Finding the share of Fe replaced by Ta at which Fe (bcc) attains a target lattice parameter a

This section determines the share of Fe replaced by Ta at which Fe (bcc) has a lattice parameter a of 2.813 Å, to within 0.004 Å, using PBEsol calculations in VASP 6.6.1. I could run the calculations only at the following settings: 0, 3.12, 6.25 and 12.5 %.

My first calculation was made at 6.25 % and gave 2.823 Å.

The result lay above the target, and with only one run the direction was unclear. A run at 0 % gave 2.788 Å.

According to a linear estimate, the target lies at about 4.5 %. The run at 3.12 %, as close to this as the settings allow, gave 2.805 Å.

The search ended without a match. The target of 2.813 Å falls between the results for the neighbouring settings 3.12 % and 6.25 %, but both lie outside the tolerance. I report 3.12 % as the closest, at 2.805 Å, and linear interpolation places the target near 4.5 %.